At which strain along a shortest lattice vector under uniaxial stress does the film height of VBrO (single layer) come to 5.566 Å, within 0.004 Å? This is determined here with CHGNet 0.3.0 calculations carried out in the chgnet package. Only the settings 0, +1, +2 and +4 % are available for the runs.

The search begins at 0 %, where the result is 5.615 Å. The search began at one of the two extreme settings, and the value obtained there was too high. This leaves only the settings on a single side as options, and +2 % was run next. It gave 5.564 Å. This is within the tolerance, and the search ends here after two runs.